This workflow looks for the strain along [110] under uniaxial stress that brings the volume per atom of CaO (rock salt) to 13.501 Å³, allowing a deviation of 0.010 Å³, and answers the question with PBEsol calculations in VASP. Runs are possible only at the following settings: -1.6, -0.8, 0, +0.8 and +1.6 %.

The search begins at 0 %, where the calculation gives 13.618 Å³. The value obtained so far is too high. Because stretching a crystal usually gives it more volume, the search moves to -0.8 %, which gives 13.557 Å³. From the last two points, a linear estimate places the target at roughly -1.53 %. The run at -1.6 %, the closest setting on offer, returns 13.497 Å³. Since the result falls inside the tolerance, the search is complete after three runs.